Finding the biaxial strain in the (110) plane at which GaAs (zinc blende) has the desired mean nearest-neighbour distance

This search concerns GaAs (zinc blende): which biaxial strain in the (110) plane brings its mean nearest-neighbour distance to 2.475 Å, within 0.002 Å? Each run is a calculation with PBE in GPAW. The runs are restricted to the settings -1.2, 0, +1.2 and +2.4 %. Intermediate values cannot be computed.

Starting at 0 %, the result is 2.498 Å. It is known that stretching a crystal usually moves its atoms apart. With the current value too high, this points to -1.2 % as the next setting, which gives 2.476 Å. This value meets the tolerance, and no further runs are needed.